**Locating the biaxial strain in the (0001) plane at which LaFeNi4 (P-6m2) reaches a set density**

For LaFeNi4 (P-6m2), we look for the biaxial strain in the (0001) plane at which the density equals 8.35 g/cm³ to within 0.01 g/cm³. Each run uses PBEsol in GPAW. We can run the calculation at 0, +0.75, +1.5 and +2.25 %, but not at any other setting.

The first run, at 0 %, gives 8.51 g/cm³.

The value so far is too high. Since stretching a crystal usually lowers its density, the next run moves to +1.5 %. It gives 8.35 g/cm³.

With this, the target is met and the search is complete.